Here the task is to find the biaxial strain in the (0001) plane that brings the minimum direct gap of Zn6Te2SeS3 (P3m1) to 0.39 eV, with a tolerance of 0.01 eV. The runs are done with PBEsol in GPAW. Keep in mind that the only settings I am able to compute are -1.6, -0.8, 0, +0.8 and +1.6 %.

The first run, at −0.8 %, gives 0.28 eV. The result lies below the target, and a second run is needed to find the direction. At +0.8 % it comes out at 0.36 eV. Drawing a straight line through the last two results, I expect the target near +1.40 %. I take the closest available setting, +1.6 %, and get 0.39 eV. This is near enough to 0.39 eV, and the search is finished.

Here I summarise all of the runs above, keeping the order in which I made them.

```
strain (%)  minimum direct gap (eV)
−0.8                           0.28
0.8                            0.36
1.6                            0.39
```